Target: a band gap of 0.374 eV for GaBAs2 (P-4m2), to within 0.020 eV, by varying the strain along [110] under uniaxial stress. Calculations were done with SCAN in VASP 6.6.1. We can carry out calculations at -3.6, -2.4, -1.2 and 0 %, and at no other settings.

The first run, at 0 %, gives 0.643 eV.

Starting from an extreme setting gave a value above the target. That leaves only the settings on one side, and −1.2 % comes next, at 0.518 eV.

Drawing a straight line through the last two results suggests about −2.6 %. The nearest setting we can use is −2.4 %, giving 0.383 eV.

That meets the tolerance, and the search finishes after three runs.